Electronic permittivity as the selection criterion among crystals that contain oxygen

The target was an electronic permittivity of 4.21, within 0.08, among 10 crystals that contain oxygen. Calculations used PBE in the unnamed code, one candidate at a time. The geometries came from an earlier relaxation with PBEsol.

Earlier calculations had already given the band gap for every candidate. These values are shown in the table.

| candidate | structure | band gap (eV) |
|---|---|---|
| Si3GeO8 | C2/m | 3.9 |
| MgGeO3 | R-3 | 4.0 |
| SnO2 | I4_1/amd | 1.6 |
| Na2SO4 | Fddd | 5.2 |
| TiO2 | I4_1/amd | 2.1 |
| ZrO2 | I4_1/amd | 4.0 |
| Na2CO3 | C2/m | 4.1 |
| HfO2 | I4_1/amd | 4.5 |
| Li2PNO2 | Cmc2_1 | 5.9 |
| Ag2SO4 | Fddd | 1.2 |

Earlier results for crystals that contain oxygen showed that those with a larger band gap mostly had a lower electronic permittivity. This trend guided the choice of candidates.

The first calculation, for HfO2, returned 4.12.

The result lay below the target. The next candidate, Na2CO3, had a smaller band gap (4.1 eV) and gave 2.36.

With Na2CO3 the result moved away from the target, contrary to the rule of thumb. More than the band gap was involved, so the search went on. Since the value fell short of the target, SnO2 was chosen for its smaller band gap of 1.6 eV. Its result was 4.19.

It matched 4.21 within the tolerance, which identified it as the crystal looked for. The search took three runs.